## Effective hole mass across crystals of space group R-3m: locating a wanted value

Among 9 crystals of space group R-3m, we want one with an effective hole mass of 0.88 mₑ, give or take 0.06 mₑ. The calculations use PW91 in SIESTA 5.4.2 and treat one candidate per run. The relaxation of the structures was carried out with PBEsol, before the calculations reported here. For each candidate, the minimum direct gap is already available from earlier calculations. The values are as follows.

| candidate | minimum direct gap (eV) |
|---|---|
| K4BiPCl12 | 1.080 |
| Mg4ZnO5 | 3.548 |
| KBiO2 | 1.735 |
| K4NbBiCl12 | 0.739 |
| KAsO2 | 1.669 |
| KNaI2 | 4.023 |
| ScAlN2 | 2.571 |
| ScGaN2 | 2.900 |
| Ca4ZnO5 | 3.518 |

In earlier results for crystals of space group R-3m, the effective hole mass has mostly been smaller where the minimum direct gap is larger, so the minimum direct gap serves as a guide for picking candidates.

First up is KAsO2, with a result of 1.98 mₑ.

That is too high, so the next candidate has a larger minimum direct gap: Ca4ZnO5, with 3.518 eV. It gives 0.96 mₑ.

A straight line through the last two results puts the target at a minimum direct gap of about 3.663 eV. Of the candidates left, Mg4ZnO5 comes nearest (3.548 eV), and it gives 1.17 mₑ.

With Mg4ZnO5, the value moved away from the target instead of toward it. The minimum direct gap alone does not decide the outcome, and we continue. Since the value is too high, we pick KNaI2, whose minimum direct gap is larger at 4.023 eV. The calculation gives 0.92 mₑ.

This crystal therefore meets the target of 0.88 mₑ, and the search is complete after four runs.